Target mean nearest-neighbour distance of ZnSe (zinc blende): determination of the share of Se replaced by S

Calculations with Stillinger-Weber in LAMMPS determine the share of Se replaced by S at which the mean nearest-neighbour distance of ZnSe (zinc blende) comes to 2.45 Å, within 0.01 Å. Calculations are available only at 0, 25, 50, 75 and 100 %.

The first run, at 25 %, gives 2.40 Å.

The result falls short of the target, and one run cannot show the way, so a run at 0 % follows. It yields 2.45 Å.

The result is within the tolerance, so the search stops here, after two runs.